Out of 8 crystals of space group R32, one with a volume per atom of 10.9 Å³ is sought, within 0.3 Å³. Each candidate is calculated in turn with PET-OMAD-S in UPET 0.3.1. The mean atomic mass is already known for every candidate:

\begin{tabular}{lr}
\hline
candidate & mean atomic mass (u) \\
\hline
Mo3PC2 & 57.14 \\
LaSc2BO6 & 33.56 \\
HgPbO3 & 91.16 \\
Ta3Nb3Pb2 & 154.50 \\
Mo3P2C & 60.30 \\
Hf3W3Bi2 & 188.12 \\
BaZrAl2O6 & 37.85 \\
ScInO3 & 41.55 \\
\hline
\end{tabular}

In crystals of space group R32, as earlier results show, the volume per atom mostly rises with the mean atomic mass: a higher mean atomic mass goes with a larger volume per atom. This guides the search. The first calculation, for Mo3P2C, gives 12.8 Å³. That is too high, so the next candidate has a lower mean atomic mass: BaZrAl2O6, with 37.85 u. It gives 10.8 Å³. The result meets the target value 10.9 Å³. This crystal is the one sought, found after two runs.